A target Young's modulus among crystals that contain copper

Which of 13 crystals that contain copper has a Young's modulus of 151.7 GPa, within 6.0 GPa? To answer this, PET-OMat-S calculations are run in UPET 0.3.1 on one candidate after another.

The following table collects the volume per atom of every candidate, taken from earlier calculations.

| candidate | volume per atom (Å³) |
|---|---|
| ZrTiCu (P4/nmm) | 17.49 |
| Al2CuAg (Imm2) | 15.20 |
| Cu3Ru (P4/mmm) | 12.42 |
| ZnCdCu2O4 (Cm) | 13.07 |
| FeCu (R-3m) | 11.71 |
| Ni2CuAg3Sn2 (Pm) | 16.17 |
| Al2NiCu (Imm2) | 12.99 |
| InCuAu2Sn4 (P2/m) | 24.31 |
| Co3NiCu (Imm2) | 11.02 |
| Mn3ZnAl5Cu3 (P4mm) | 13.18 |
| Mg2Cu2SnSb (Pmn2_1) | 20.12 |
| InCo2CuO4 (C2/m) | 11.02 |
| TiZnCu2Se2S2 (Aem2) | 20.90 |

The choice was guided by a trend seen in earlier results for crystals that contain copper, namely that a larger volume per atom mostly comes with a lower Young's modulus.

The first calculation is made for Ni2CuAg3Sn2 and gives 45.8 GPa. This is too low, so a crystal with a smaller volume per atom is tried next: Co3NiCu, whose volume per atom is 11.02 Å³. It gives 219.3 GPa. By a linear estimate from the last two runs, the target lies at a volume per atom of about 13.03 Å³. The calculation for the nearest remaining candidate, Al2NiCu with 12.99 Å³, gives 184.6 GPa. A linear estimate from the two most recent results places the target near a volume per atom of 14.86 Å³. Among the crystals left, Al2CuAg, with 15.20 Å³, is closest and yields 88.8 GPa. A straight line through the last two results puts the target at a volume per atom of about 13.75 Å³. Of the remaining candidates, Mn3ZnAl5Cu3 comes nearest, with 13.18 Å³, and it gives 167.5 GPa. Within the five runs that were made, no crystal reached the target. The remaining window for the volume per atom, bounded by 13.18 Å³ below and 15.20 Å³ above, follows from the results and from the rule that directed the search, and none of the untried candidates lies inside it. The nearest value obtained was that of Mn3ZnAl5Cu3, 167.5 GPa.